At which biaxial strain in the (001) plane does the minimum direct gap of Mg2AlAgSe4 (I-42m) come to 1.87 eV within 0.01 eV? This was determined from a series of BEEF-vdW calculations performed with VASP 6.6.1. Runs are available at 0, +0.8, +1.6 and +2.4 % and at no other settings.

The first run, at 0 %, gives 1.90 eV. Since the first run was made at an extreme setting and the value obtained was too high, the remaining settings all lie on one side. Of these, +1.6 % is the next, and it gives 1.83 eV. A straight line through the last two runs reaches the target at about +0.69 %. The nearest available setting is +0.8 %, which gives 1.87 eV. The target of 1.87 eV is met at +0.8 %, where the value is 1.87 eV. This required three runs in total.